A target minimum direct gap among crystals of four elements

Using Quantum ESPRESSO with LDA, we calculate the minimum direct gap of 8 crystals of four elements one at a time until one comes within 0.2 eV of 0.8 eV. From earlier calculations, we have the following values of formation energy for the candidates.

| candidate | formation energy (eV/atom) |
|---|---|
| Na2CdSe2O6 (R-3m) | -1.42 |
| LiYS2O8 (Amm2) | -2.42 |
| SrCaHf2O6 (Imm2) | -3.77 |
| Al2InSb2As (P3m1) | -0.18 |
| AlGa3SbP3 (Pmm2) | -0.32 |
| GaIn2AsP2 (Imm2) | -0.26 |
| Sr2HfTiO6 (P4/m) | -3.65 |
| Rb4Ca3CdCl12 (Im-3m) | -2.24 |

Among crystals of four elements, earlier results indicate that the formation energy and the minimum direct gap tend to move in opposite directions. This is used to guide the choice.

The search opens with GaIn2AsP2, and its minimum direct gap is 0.5 eV. The value falls short, so we move to AlGa3SbP3, with a lower formation energy of -0.32 eV/atom, and obtain 0.7 eV. It therefore matches the target of 0.8 eV, and the search is complete.